We want to know at which share of In replaced by Al the Debye temperature of InN (wurtzite) comes to 903 K, allowing a deviation of 30 K. Calculations with PBEsol in VASP 6.6.1 give the answer. Keep in mind that the settings are fixed in advance. Only 0, 25, 50, 75 and 100 % can be used.

The first run, at 25 %, gives 441 K. The result lies too low. One point alone does not show the trend, so we add a run at 50 %, which yields 537 K. That step was in the right direction, but short of the target. A run further on, at 100 %, gives 917 K. That is close enough to 903 K, and no further runs are needed. For exactly 903 K, interpolation between the runs gives a setting of about 98.2 %.